The question is which of 9 crystals of space group Pm has an effective electron mass of 0.348 mₑ, within 0.030 mₑ. I calculated candidates one at a time using PBEsol in VASP. Earlier calculations already give the band gap for all candidates. Here they are:

| candidate | band gap (eV) |
|---|---|
| HfSi2GeO8 | 1.93 |
| ZrSi2GeO8 | 1.53 |
| Al2GaBP2N2 | 0.77 |
| Mg3Cd5Hg2Se8S2 | 0.36 |
| Au2SeC2SN2 | 1.72 |
| Al5InAs5P | 1.08 |
| Zn6WTeN8 | 1.14 |
| TiSi2GeO8 | 1.35 |
| Cs5RbAu2Ge8 | 0.87 |

Among crystals of space group Pm, a larger band gap has mostly gone with a larger effective electron mass in earlier results, so I let that guide which candidate to try.

For Al5InAs5P, the first one I calculated, the effective electron mass is 0.313 mₑ. Since the result is below the target, I picked Zn6WTeN8, with a larger band gap of 1.14 eV. Its result is 0.321 mₑ. That is close enough to 0.348 mₑ, so the search ends with this crystal.